### Search over biaxial strain in the (001) plane for a target volume per atom of InSe (C2/m)

This section finds the biaxial strain in the (001) plane giving InSe (C2/m) a volume per atom of 26.57 Å³, within 0.01 Å³, using r2SCAN+rVV10 calculations in VASP. No runs are provided outside the set 0, +1.2, +2.4 and +3.6 %.

The search starts at 0 %, which gives 26.79 Å³. +2.4 % is run second. The first run used an extreme setting and gave too high a value, which leaves only settings on one side. The value for +2.4 % is 26.60 Å³.

Right direction, insufficient step. Next run at +3.6 %: 26.57 Å³. The result matches 26.57 Å³ within the tolerance. The search ends after three runs.